# Finding the share of Ge replaced by Si at which Ge (diamond) reached the mean nearest-neighbour distance we wanted

The question was at which share of Ge replaced by Si the mean nearest-neighbour distance of Ge (diamond) would reach 2.368 Å, within 0.004 Å, and we answered it with PET-OMat-S calculations in UPET 0.3.1. Only the settings 0, 37.5, 62.5, 87.5 and 100 % are admissible for the calculations.

To begin with we ran at 87.5 %, and the result was 2.376 Å. Since the result was too high and one run said nothing about the direction, the next run went at 62.5 %. It came out at 2.396 Å. The linear estimate from the last two runs put the target at about 98 %, so we went to 100 %, the nearest available setting. That gave 2.367 Å. That landed within the tolerance, which ended the search.